My target is a mean nearest-neighbour distance of 2.0523 Å for Ta2MoCN2 (Amm2), with a tolerance of 0.0006 Å. I vary the shear strain between [001] and [100] and calculate each setting with r2SCAN in VASP 6.6.1. I can only run calculations at the following settings: 0, +1.2, +2.4 and +3.6 %.

My first calculation was at 0 %. The result is 2.0636 Å.

Since the first value, taken at one end of the available settings, was too high, the remaining candidates all lie on a single side. Next comes +2.4 %, and it gives 2.0557 Å.

On a linear estimate through the last two runs, the target lies at about +3.4 %. I used +3.6 %, the nearest available, and obtained 2.0519 Å.

That is close enough to the target of 2.0523 Å, and the search ends here.